# Crystals that contain sulfur: selection by mean nearest-neighbour distance

Among 12 crystals that contain sulfur, we look for one with a mean nearest-neighbour distance of 2.30 Å ± 0.03 Å. Candidates are calculated one by one with r2SCAN in the unnamed code. Each candidate's mean atomic mass, known in advance, is given below.

```
candidate,mean atomic mass (u)
SnPb3Te2S2 (P4/mmm),132.45
Sn3Pb3Te5S (Pmmm),137.32
InS (rock salt),73.44
CaMgAlAgS4 (I-4),40.93
InCuTeS (P1),84.51
NaLiCu2S2 (Immm),36.86
ScAgS2 (R3m),54.24
RbInS2 (I4/mcm),66.10
MgZnS2 (I-42d),38.45
NbTeS (R3m),84.19
Sc2Ni3S2 (R-3m),47.16
PtSnS4 (Imma),73.67
```

Since earlier results for crystals that contain sulfur mostly pair a higher mean atomic mass with a larger mean nearest-neighbour distance, the search is guided by the mean atomic mass.

The first candidate is SnPb3Te2S2. Its mean nearest-neighbour distance comes out as 3.10 Å. The value exceeds the target, so the choice moves to a lower mean atomic mass. CaMgAlAgS4 (40.93 u) gives 2.38 Å. Since the value is too high, the next candidate has a lower mean atomic mass: NaLiCu2S2, with 36.86 u. Result: 2.28 Å. The search is over: this is the crystal sought. Total: three runs.